For NiCu2Ag (P2_1/m), the aim is a density of 9.84 g/cm³ within 0.01 g/cm³, reached by varying the biaxial strain in the (010) plane. The runs use PBEsol in the unnamed plane-wave code. Runs can be carried out at -3, -2, -1 and 0 %, and at no other setting.

The search begins at 0 %, where the result is 9.74 g/cm³.

The value obtained so far is too low. Since stretching a crystal usually lowers its density, the next run uses -2 %, which gives 9.92 g/cm³.

A straight line through the last two runs reaches the target at about -1.1 %. The nearest available setting is -1 %, which gives 9.83 g/cm³.

This is within the tolerance, and the search ends after three runs.

The runs described above are listed below in the order in which they were performed.

| strain (%) | density (g/cm³) |
|---|---|
| 0 | 9.74 |
| -2 | 9.92 |
| -1 | 9.83 |